# Nb2CN (Pmm2): adjusting biaxial strain in the (100) plane to reach a chosen mean nearest-neighbour distance

We look for the biaxial strain in the (100) plane that gives Nb2CN (Pmm2) a mean nearest-neighbour distance of 2.2237 Å, to within 0.0020 Å, using r2SCAN in the unnamed plane-wave code. We can run the calculations only at -2, -1, 0, +1 and +2 %.

We start at 0 % and get 2.2391 Å.

The value so far is too high. Since stretching a crystal usually moves its atoms apart, the next run moves to -1 %, which gives 2.2295 Å.

We fit a straight line to the last two runs, which hits the target near -1.6 %. The run at -2 %, closest to that, gives 2.2201 Å.

The target of 2.2237 Å lies between the results for -2 % and -1 %, which are neighbouring settings, but neither result falls within the tolerance. The closest is -2 %, with 2.2201 Å. A straight line between the two results reaches the target at about -1.6 %. The search ends without a match.